PBE+D3(BJ) calculations in VASP are run on 13 crystals that contain arsenic, one at a time, until one shows a volume per atom of 25.7 Å³ within 0.7 Å³.

The mean atomic mass of each candidate is already known:

```
candidate     structure  mean atomic mass (u)
As2Se2S              Cm                 67.97
AgBiAsCl            R3m                106.81
Cd3As2            Pn-3m                 97.41
GaCuAsCl     I2_12_12_1                 60.91
Ca3As2O8           R-3m                 30.62
SbAsP2Cl2         P-6m2                 54.92
Zn2AsI              R3m                 83.15
AsI3                R-3                113.91
CuAsBr4            C2/m                 76.35
Bi5AsTe5Se4        P3m1                138.25
As2PBr             P3m1                 65.18
AlB2AsN4           P3m1                 22.44
AsP2               Pa-3                 45.62
```

Earlier results for crystals that contain arsenic show that those with a higher mean atomic mass mostly have a larger volume per atom. This guides the choice. AsP2 is calculated first and gives 18.3 Å³. The result lies below the target. A crystal with a higher mean atomic mass comes next, Zn2AsI (83.15 u), and gives 26.9 Å³. Drawing a straight line through the last two points gives a mean atomic mass of about 77.91 u for the target. CuAsBr4, with 76.35 u, is the nearest remaining candidate and gives 26.0 Å³. This crystal is the one that was looked for, so the search ends after three runs.